We want to find the share of Al replaced by Pb at which Al4Sb3As (I-42m) has a lattice parameter a of 6.144 Å, give or take 0.009 Å. To find it, we run r2SCAN in VASP. The set of possible runs is limited to 0, 6.25, 12.5 and 25 %.

So first we try 6.25 %. That gives 6.103 Å. That's too low, but one run doesn't tell us which way to go, so we try 0 % next. It gives 6.057 Å.

Using a straight line through the two latest runs, we'd expect the target at about 11.8 %. We run the nearest setting, 12.5 %, and get 6.145 Å. This result is within the tolerance, which ends the search.